## Finding the biaxial strain in the (001) plane that gives AgSnF6 (P-1) a chosen in-plane stress

At which biaxial strain in the (001) plane does the in-plane stress of AgSnF6 (P-1) come to -0.63 GPa, within 0.10 GPa? We answer this with LDA calculations in VASP 6.6.1. We can run the calculation at -3, -1.5, +1.5 and +3 %, and at no other setting.

A run at -3 % comes first. It returns -1.50 GPa.

The value so far is too low. We know that more stretching needs more tensile stress. The next setting is therefore -1.5 %. It gives -0.63 GPa. This is within the tolerance. The search ends.